Calculations with PBEsol in VASP are used to search 12 crystals of space group C2. The target is a formation energy of -2.7867 eV/atom, with a tolerance of 0.0800 eV/atom. One candidate is calculated at a time. Each candidate's mean nearest-neighbour distance is available from earlier calculations. These values appear in the table that follows.

```
candidate    mean nearest-neighbour distance (Å)
HfCdSi2O7                                  1.723
AlGa2SbAs2                                 2.490
SiGeO4                                     1.674
W2Mo4Si3                                   2.410
ZrSi3Ge2N8                                 1.771
Al2Ga2SbAs3                                2.480
ZrHf3Si6Ge2                                2.643
Na4IrRuO6                                  2.103
Hf3Si3N8                                   1.798
NaV2BiO7                                   1.814
InPSe2S2                                   2.186
In2Au2Te3S                                 2.550
```

The choice is guided by a trend. For crystals of space group C2, those with a larger mean nearest-neighbour distance mostly show a higher formation energy.

A first calculation, for Na4IrRuO6, gives a formation energy of -1.3293 eV/atom.

Too high. We move to a smaller mean nearest-neighbour distance and select HfCdSi2O7, with 1.723 Å. There the value is -2.7984 eV/atom.

With this result the target is met. The search ends here.